## Search over pressure for a target lattice parameter a of Sb (Pm-3m)

At which pressure does the lattice parameter a of Sb (Pm-3m) come to 3.0638 Å, to within 0.0020 Å? Calculations with PET-OMat-S in UPET 0.3.1 are used to find out. Only the settings 0, 0.5, 1, 1.5 and 2 GPa can be run.

A first calculation at 0 GPa yields 3.0981 Å. The current result is too high. Since pressure usually shortens the lattice parameters, the next run uses 1 GPa, on the side this indicates. It gives 3.0745 Å. A straight line through the last two points meets the target at about 1.45 GPa, so the next run is at 1.5 GPa, the nearest available setting. It gives 3.0690 Å. A linear estimate from the last two points puts the target near 1.97 GPa. The run at 2 GPa, the closest available setting, gives 3.0640 Å. This is within the tolerance, and the search ends.